Search for a given density of states near the Fermi level among crystals that contain sulfur

Among 15 crystals that contain sulfur, one with a density of states near the Fermi level of 0.338 states/eV per atom, within 0.010 states/eV per atom, was sought. Candidates were calculated one after another with HSE06, using the unnamed plane-wave code. The following table lists the volume per atom of every candidate, as obtained in earlier calculations.

| candidate | volume per atom (Å³) |
|---|---|
| Zr2S (P6_3/mmc) | 20.129 |
| FeCu3Se2S2 (Cmm2) | 20.793 |
| HfS (NiAs type) | 16.842 |
| Pt4GeS5 (R-3m) | 15.982 |
| IrS2 (rutile) | 17.289 |
| Sc3Sb2S (P-3m1) | 22.439 |
| AlWS4 (Cmmm) | 18.912 |
| NbS (WC type) | 15.255 |
| Lu3Sb2S (P-3m1) | 25.193 |
| VS (NiAs type) | 12.870 |
| BeCu3S4 (P-43m) | 16.640 |
| CdPbS2 (P4/mmm) | 23.525 |
| La3Sb2S (P-3m1) | 31.448 |
| HgS (rock salt) | 20.890 |
| CoS (NiAs type) | 12.232 |

Earlier results for crystals that contain sulfur showed that those with a larger volume per atom mostly had a lower density of states near the Fermi level, and this guided the choice of candidates.

AlWS4 was calculated first. Its density of states near the Fermi level was 0.437 states/eV per atom. Since the value exceeded the target, the next candidate was Sc3Sb2S, with a larger volume per atom of 22.439 Å³. Its result was 0.273 states/eV per atom. Taking a linear estimate through the two latest results, the target corresponded to a volume per atom of about 21.041 Å³. HgS came nearest with 20.890 Å³ and gave 0.340 states/eV per atom. With this result the crystal sought was found, and no further candidates were calculated.